Matching a target density within a set of crystals that contain oxygen

This page tracks a search through 13 crystals that contain oxygen for a density of 5.77 g/cm³ within 0.20 g/cm³, with each candidate calculated separately in SIESTA at the AM05 level. The following table lists the mean atomic mass of all candidates, which is already available.

\begin{tabular}{lrr}
\hline
candidate & structure & mean atomic mass (u) \\
\hline
W2MoO9 & P-3m1 & 50.64 \\
CaTiO3 & P4mm & 27.19 \\
AgSbO3 & cubic perovskite & 55.53 \\
MgZn3O4 & Amm2 & 35.56 \\
Cr2MoO9 & P-3m1 & 28.66 \\
BeNiO2 & P3m1 & 24.93 \\
PbO & rock salt & 111.60 \\
NaLiTaNbO6 & R3 & 39.98 \\
TiSnPb2O6 & I4mm & 67.70 \\
Si3GeO8 & P3m1 & 23.74 \\
TiO2 & C2/m & 26.62 \\
HfNbW2O8 & P2/m & 63.92 \\
GeSnO4 & Pnc2 & 42.56 \\
\hline
\end{tabular}

To pick candidates, we rely on what earlier results for crystals that contain oxygen show: those with a higher mean atomic mass mostly also have a higher density.

Starting with HfNbW2O8, the density is 9.13 g/cm³. That is too high, so a crystal with a lower mean atomic mass is next: Cr2MoO9, whose mean atomic mass is 28.66 u. It gives 3.90 g/cm³. Fitting a straight line through the two most recent results gives a mean atomic mass of about 41.27 u, and the nearest remaining candidate, GeSnO4 at 42.56 u, yields 6.54 g/cm³. A linear estimate based on the last two results points to a mean atomic mass of about 38.51 u. Among the candidates still open, NaLiTaNbO6 (39.98 u) is nearest, giving 5.80 g/cm³. This crystal therefore fulfils the search, which ends after four runs.